Search for the biaxial strain in the (001) plane that gives BaTiO3 (Amm2) a target minimum direct gap

Sought: the biaxial strain in the (001) plane at which the minimum direct gap of BaTiO3 (Amm2) reaches 2.83 eV, within 0.01 eV. This is answered by calculations with PBE in CP2K. Runs can be performed at the following settings only: -2.4, -1.6, -0.8 and 0 %.

The first run is made at 0 %. Result: 2.88 eV. An extreme setting was used first and produced a result above the target. Only one side of the range is left to search. -1.6 % gave 2.83 eV. This is within the tolerance of the target, and the search ends.